Among 10 crystals of space group R-3m, we look for a volume per atom of 12.08 Å³, within 0.70 Å³. Calculations with PBE in VASP 6.6.1 handle one candidate at a time.

Each candidate comes with a known mean atomic mass:

```
candidate     mean atomic mass (u)
NaInF4                        35.6
Lu2V17C3                      56.9
Ni4CuAgSn2                    80.5
DyCo2Ni                       84.8
Li4Er4Co7Ni3                  71.4
CsKBr2                        83.0
CoRu                          80.0
K2NaAu3Sb2                   117.0
CsPt2Se3                     126.7
CoCuSi4                       39.1
```

For crystals of space group R-3m, the mean atomic mass and the volume per atom tend to rise together. Earlier results show that a higher mean atomic mass mostly means a larger volume per atom. The search follows that hint.

We start with CsPt2Se3. The calculation gives 30.04 Å³. This is above the target. A candidate with a lower mean atomic mass should help, and CoRu has one, at 80.0 u. Its result is 12.39 Å³. This crystal matches 12.08 Å³ closely enough. The search is over.